Which of the chlorine-doped crystals has the wanted substitution energy

Calculations with MACE-MPA-0 in MACE 0.3.16, done one candidate at a time, were used to find which of 10 chlorine-doped crystals has a substitution energy of 1.95 eV, within 0.20 eV. Known distances to the site's neighbours from earlier calculations, per candidate:

| candidate | crystal structure | defect | mean distance to neighbours (Å) |
|---|---|---|---|
| Cd2HgTeS2 | P3m1 | Cl-doped, cell of 24 atoms | 2.999 |
| Mg6TeSe3S2 | P3m1 | Cl-doped, cell of 48 atoms | 2.812 |
| Ca3CdO4 | Cmmm | Cl-doped, cell of 32 atoms | 2.635 |
| Sn3PbTe4 | Cmmm | Cl-doped, cell of 32 atoms | 3.265 |
| Ti3CN2 | P-3m1 | Cl-doped, cell of 24 atoms | 2.368 |
| Al2CdS4 | spinel | Cl-doped, cell of 28 atoms | 2.671 |
| TiSnSe3S | – | Cl-doped, sheet, cell of 36 atoms | 2.552 |
| Ba2ZrSnO6 | Fm-3m | Cl-doped, cell of 40 atoms | 2.407 |
| Ta4NbC5 | R-3m | Cl-doped, cell of 40 atoms | 2.482 |
| NaLaSeO | R3m | Cl-doped, cell of 52 atoms | 2.937 |

In chlorine-doped crystals, the distance to the site's neighbours and substitution energy have mostly moved in opposite directions in earlier results: a larger distance to the site's neighbours, a lower substitution energy. That is used to pick the next candidate.

Starting with Cl-doped Ta4NbC5, the substitution energy comes out as 2.89 eV. Too high. Moving to a larger distance to the site's neighbours, I ran Cl-doped Ca3CdO4 (distance to the site's neighbours 2.635 Å) and got 2.60 eV. From a straight-line estimate the target should lie at a distance to the site's neighbours of about 2.978 Å. Next is Cl-doped Cd2HgTeS2 (2.999 Å), giving -0.43 eV. Fitting a line through the last two results gives a distance to the site's neighbours of roughly 2.713 Å. Of the remaining crystals, Cl-doped Al2CdS4 comes closest with 2.671 Å, and gives -0.16 eV. Result after four runs: no hit. Based on the values so far and the search rule, the crystal being sought should have a distance to the site's neighbours between 2.635 Å and 2.671 Å, but none of the untried candidates falls in that range. Closest was Cl-doped Ca3CdO4 at 2.60 eV.